Finding the biaxial strain in the (0001) plane that gives MgZnSe2 (P3m1) a target minimum direct gap

For MgZnSe2 (P3m1), we seek the biaxial strain in the (0001) plane at which the minimum direct gap equals 2.146 eV within 0.010 eV, using MS2 calculations in GPAW. Before these calculations, all structures were relaxed with PBEsol. For reference, the available settings are -1, 0, +1 and +2 %, and no others.

The first run, at 0 %, gives 2.103 eV.
That lies too low. To see how the value responds, a second run follows at −1 %, giving 2.142 eV.
With this, the target of 2.146 eV is reached within the tolerance, and no further runs are needed.